Locating a crystal with a specified shear modulus among crystals that contain oxygen

This workflow searches 11 crystals that contain oxygen for a shear modulus of 25.5 GPa, accepting results within 3.0 GPa. Each candidate is calculated in turn with MACE-MPA-0 in MACE 0.3.16.

Each candidate's formation energy has already been calculated. The values are summarised in the table below.

| candidate | structure | formation energy (eV/atom) |
|---|---|---|
| TiZnO3 | C2/m | -2.47 |
| K4Zn3CdO6 | P1 | -1.42 |
| BaCaZr2O6 | Fm-3m | -3.30 |
| Ti4AlInO2 | P-6m2 | -1.44 |
| NaSn2BiO6 | C2/m | -1.57 |
| NbAlO4 | C2/m | -2.95 |
| Sc2TaNbO8 | Pnc2 | -3.21 |
| Y3AlO6 | R3 | -3.46 |
| GaInBi2O6 | P-6m2 | -1.57 |
| YTaO4 | P2_1/c | -3.37 |
| YAl3O6 | R3 | -3.22 |

The search draws on a trend seen in earlier results for crystals that contain oxygen, where a higher formation energy mostly comes with a lower shear modulus. First, GaInBi2O6 is calculated, giving 44.8 GPa. Too high. The next choice is K4Zn3CdO6, whose formation energy of -1.42 eV/atom is higher, and it yields 24.3 GPa. That matches the target within the tolerance, and the search stops.